Exercise: find the strain along [010] under uniaxial stress for which the minimum direct gap of Ga2InN3 (Cm) equals 1.735 eV to within 0.005 eV. We use HSE06@PBE, as implemented in GPAW 26.7.0. The crystal structures were relaxed beforehand with PBEsol. The allowed settings are -3, -2, -1 and 0 %, and no others.

The first run is at -2 %. It gives 1.702 eV.

This is too low. One run alone does not tell us which way to go, so we try -1 %. It gives 1.734 eV. The tolerance is met. The search took two runs.